## Matching a target shear modulus within a set of crystals of space group R3m

The task is to pick, from 12 crystals of space group R3m, a crystal whose shear modulus is 20.93 GPa, within 2.00 GPa. The shear modulus is computed with MACE-MPA-0+D3(BJ) in MACE, one candidate after another.

The table below lists the volume per atom of each candidate, as known from earlier calculations.

```
candidate    volume per atom (Å³)
AlGaIn3N5                   13.69
Sn4SeS7                     23.11
AgBiSbI                     31.23
In8Se7S                     29.95
InCdSbS                     30.01
Sb3AsTe4Se2                 28.34
KGdTeSe                     31.76
Mg2PbI6                     36.06
BaTiO3                      13.11
Ga2AsP                      21.50
AlGa3SbAs3                  24.16
Mg4Zn3O7                     9.60
```

For crystals of space group R3m, earlier results show that those with a larger volume per atom mostly have a lower shear modulus. That helps decide which candidate to try next.

I started with BaTiO3, whose shear modulus comes out as 64.17 GPa. Too high, so the next choice is Sb3AsTe4Se2, whose volume per atom is larger at 28.34 Å³. The result is 19.11 GPa. This crystal matches the target within tolerance, which ends the search.